# Screening crystals of three elements by mean nearest-neighbour distance

The search covers 11 crystals of three elements and looks for a mean nearest-neighbour distance of 2.44 Å ± 0.03 Å. Each candidate gets its own MACE-MPA-0+D3(BJ) calculation in MACE. The table gives the known mean atomic mass of each candidate.

```json
[
  {"candidate": "CdHg4Te5", "structure": "I-4m2", "mean atomic mass (u)": 155.28},
  {"candidate": "GaInS2", "structure": "P3m1", "mean atomic mass (u)": 62.17},
  {"candidate": "GaInSb2", "structure": "Pmn2_1", "mean atomic mass (u)": 107.02},
  {"candidate": "ZrTiS4", "structure": "P-3m1", "mean atomic mass (u)": 44.56},
  {"candidate": "MgZnO2", "structure": "R-3m", "mean atomic mass (u)": 30.42},
  {"candidate": "LaSbO4", "structure": "Pbcn", "mean atomic mass (u)": 54.11},
  {"candidate": "CoAgO2", "structure": "R-3m", "mean atomic mass (u)": 49.70},
  {"candidate": "Sc2InN3", "structure": "P4/mmm", "mean atomic mass (u)": 41.13},
  {"candidate": "MgGe3O7", "structure": "C2", "mean atomic mass (u)": 32.20},
  {"candidate": "TaNbO5", "structure": "I4mm", "mean atomic mass (u)": 50.55},
  {"candidate": "SiGeO4", "structure": "Pmmm", "mean atomic mass (u)": 27.45}
]
```

Among crystals of three elements, earlier results show that a higher mean atomic mass mostly goes with a larger mean nearest-neighbour distance. This guides the choice.

The search begins with LaSbO4, whose mean nearest-neighbour distance is 2.05 Å.

Since the value is too low, we choose GaInSb2, whose mean atomic mass is higher at 107.02 u. Its result is 2.69 Å.

The value is too high. Next comes GaInS2, with a lower mean atomic mass of 62.17 u, and it gives 2.45 Å.

This crystal is the one the search looks for, and the search ends after three runs.